Using HSE06 in VASP 6.6.1, we look for the biaxial strain in the (001) plane at which KMgF3 (cubic perovskite) has a minimum direct gap of 9.73 eV, give or take 0.01 eV. Before these calculations, the structures had been relaxed with PBEsol. The workflow can run calculations only at 0, +0.8, +1.6 and +2.4 %.

Our first setting is 0 %. The result is 9.83 eV. The first run used the setting at one end of the available range, and its result was too high. That leaves only the settings on one side, so the workflow moves on to +1.6 %, which gives 9.64 eV. A linear estimate based on the last two runs points to about +0.84 %. At +0.8 %, the closest setting available, we obtain 9.74 eV. This meets the target within the tolerance, and the search is complete after three runs.